The aim is a minimum direct gap of 1.37 eV for W2MoSeS5 (Cm), within 0.02 eV. The strain along [010] under uniaxial stress required is searched for with PBE in CP2K 2026.2. All calculations were performed on structures relaxed with PBE+D3(BJ). Calculations are available for -2, -1, 0, +1 and +2 % only.

The search is started at +2 %, which gives 1.27 eV.

The first run was made at the extreme setting and gave a value that is too low, so only settings on one side remain. The next run, at +1 %, gives 1.36 eV.

The target is thus met within the tolerance after two runs.